A crystal is sought among 12 crystals that contain copper whose formation energy lies within 0.04 eV/atom of −1.14 eV/atom. The candidates are calculated in turn with SevenNet-0, run in SevenNet 0.13.0.

The mean atomic mass of each candidate is already known and listed below.

| candidate | structure | mean atomic mass (u) |
|---|---|---|
| CuSbC2O6 | R-3 | 30.53 |
| CuBiS2 | R-3m | 84.16 |
| Al2Cu2Au3Sn2 | P3m1 | 112.15 |
| Zr3Cu4Si2 | P-62m | 64.89 |
| Na4CuAuP2 | C2/m | 51.80 |
| GaCuS2 | P3m1 | 49.35 |
| AlCoCu2 | P-3m1 | 53.25 |
| Ti2Al3Cu | Cm | 40.04 |
| SmCuO3 | cubic perovskite | 52.38 |
| CuAu2Pd3Sn2 | Pmm2 | 126.77 |
| CuBiSe2 | R3m | 107.62 |
| ZnCuO2 | P-4m2 | 40.23 |

The choice is guided by a trend seen in earlier results for crystals that contain copper: where the mean atomic mass is higher, the formation energy is mostly higher.

The calculation for Al2Cu2Au3Sn2, the first candidate, gives a formation energy of −0.15 eV/atom. The last value is too high. Choosing a lower mean atomic mass leads to AlCoCu2, with a mean atomic mass of 53.25 u, which gives 0.00 eV/atom. The rule of thumb fails for AlCoCu2, whose result moved away from the target. The mean atomic mass is a guide, not a complete description, and further candidates are needed. A candidate with a lower mean atomic mass should bring the value down. The next one is CuSbC2O6, whose mean atomic mass is 30.53 u, and it gives −1.15 eV/atom. The search ends here after three runs: this crystal meets the target.